Finding the biaxial strain in the (0001) plane that gives Al2O3 (R-3c) a chosen minimum direct gap

Our task is to find the biaxial strain in the (0001) plane at which Al2O3 (R-3c) has a minimum direct gap of 6.49 eV, within 0.02 eV. Calculations with WC, run in FLEUR MaX-R8.1, will answer it. We did not relax the structures with the same method: that step had already been done with HSE06. The choice is restricted to -2.25, -1.5, -0.75 and 0 %, since these are the only settings at which a run can be made.

The first run, at -0.75 %, gives 6.36 eV. We are below the target, and one run cannot show the way. A second run, at -2.25 %, gives 6.60 eV. The last two points, joined by a straight line, reach the target at about -1.56 %. At -1.5 %, the nearest setting, the result is 6.49 eV. That is close enough to the target of 6.49 eV, so we stop.

All of these runs are gathered in the table that follows, listed in the order in which they were done.

<table>
<tr><th>strain (%)</th><th>minimum direct gap (eV)</th></tr>
<tr><td>-0.75</td><td>6.36</td></tr>
<tr><td>-2.25</td><td>6.60</td></tr>
<tr><td>-1.5</td><td>6.49</td></tr>
</table>